The strain normal to the plane of HfS2 (CdI2 type) should come to -0.77 %, within 0.08 %. The question is which biaxial strain in the (0001) plane achieves this, and PBE+D3(BJ) calculations in VASP 6.6.1 settle it. The calculations could be run only at -2, -1, +1 and +2 %.

A first run at -2 % returns 0.70 %. A known effect guides the next step: a crystal that is stretched in a plane usually gets thinner across it. The value so far is too high. So the search moves to -1 %. That run gives 0.36 %. Following a straight line through the last two points leads to about +2.3 %. The nearest setting on offer is +2 %, and it yields -0.81 %. This meets the target closely enough, and the search ends.